# Finding the pressure that gives V2RuMo (Heusler) a target mean nearest-neighbour distance

Using WC in SIESTA 5.4.2, I searched for the pressure that gives V2RuMo (Heusler) a mean nearest-neighbour distance of 2.598 Å, within 0.001 Å. Runs were possible only at 0, 1.5, 3, 4.5 and 6 GPa, so the answer is limited to these settings.

The run at 4.5 GPa comes first and gives 2.593 Å.

Because pressure usually brings the atoms closer together and the current value is too low, the next setting to try is 1.5 GPa. It gives 2.603 Å.

From a straight line through the last two points, the target should lie at about 3.0 GPa. The closest setting I can use is 3 GPa, and it gives 2.598 Å.

That is close enough to the target of 2.598 Å, and the search ends here.